How the biaxial strain in the (001) plane controls the effective electron mass of Sc2HfGeO7 (Cm)

The question is this. At which biaxial strain in the (001) plane does the effective electron mass of Sc2HfGeO7 (Cm) reach 1.795 mₑ, within 0.006 mₑ? Calculations with r2SCAN in GPAW will answer it. Runs are possible at -1, 0, +1 and +2 %, and at no other setting.

The search starts at 0 %, which gives 1.754 mₑ. So far the value is too low. To learn which way to go, we calculate at -1 % as well. This gives 1.733 mₑ. A straight line through the two latest results suggests about +2.0 %. Since +2 % is the nearest setting, we run there. It gives 1.847 mₑ. On a linear estimate, the target lies at about +0.6 %. The nearest setting we can use is +1 %. There the value is 1.794 mₑ. That value falls within the tolerance, and the search stops here.